### Reaching a set lattice parameter a in SiC (P6_3mc) by adjusting the pressure

Which pressure brings the lattice parameter a of SiC (P6_3mc) to 3.0638 Å, give or take 0.0020 Å? The answer comes from PBEsol calculations in Quantum ESPRESSO. No values are stored for settings other than 0, 3, 6 and 9 GPa.

Starting at 0 GPa gives a value of 3.0780 Å. So far the result is too high, and pressure usually shortens the lattice parameters. This points to 3 GPa as the next setting. It gives 3.0646 Å. That result is close enough to 3.0638 Å, and the search stops after two runs.